Screening of sheets that contain indium for a target ionisation energy

Which of 11 sheets that contain indium has an ionisation energy of 7.7 eV, within 0.1 eV, is determined by calculating the ionisation energy for one candidate at a time with PBEsol in GPAW. Earlier calculations give the band gap of every candidate, as listed in the following table.

```
candidate,band gap (eV)
InCl3,3.98
InF,1.77
In2S3,1.73
In2Cd2O5,0.92
GaIn2S3,2.12
ScInSb4Se8Br2,1.18
AlGaIn2Se4,1.53
InClO,2.75
In2Sb2Te3S3,0.22
Al4GaInTe3Se3,1.90
In2PICl2,0.15
```

Earlier results for sheets that contain indium show that those with a larger band gap mostly have a higher ionisation energy. For sheets that contain indium, this is used to guide the choice.

A value of 5.9 eV is calculated for the first candidate, In2S3.

A larger band gap is sought because the last value is too low. The candidate InClO (2.75 eV) is taken and gives 7.7 eV.

The target of 7.7 eV is met, so this is the crystal that was looked for.